The search covers 8 crystals of space group Cmcm that contain fluorine and looks for a minimum direct gap of 3.3 eV ± 0.2 eV. Each candidate gets its own PBE calculation in VASP.

From earlier calculations, the candidates have the following formation energies:

| candidate | formation energy (eV/atom) |
|---|---|
| CuBF4 | −2.190 |
| AlF3 | −3.540 |
| LiBF4 | −2.947 |
| NaBF4 | −2.942 |
| AgBF4 | −2.291 |
| LiZnF3 | −2.498 |
| LiMgF3 | −3.234 |
| CaLiF3 | −3.353 |

Earlier results for crystals of space group Cmcm that contain fluorine show a trend: as the formation energy grows, the minimum direct gap mostly falls. This trend steers the choice of the next candidate.

1. We start with CuBF4. Its minimum direct gap comes out as 2.1 eV.
2. Since the value is too low, we choose AgBF4, whose formation energy is lower at −2.291 eV/atom. Its result is 3.2 eV.

The result matches the target of 3.3 eV within the tolerance. This is the crystal the search looks for.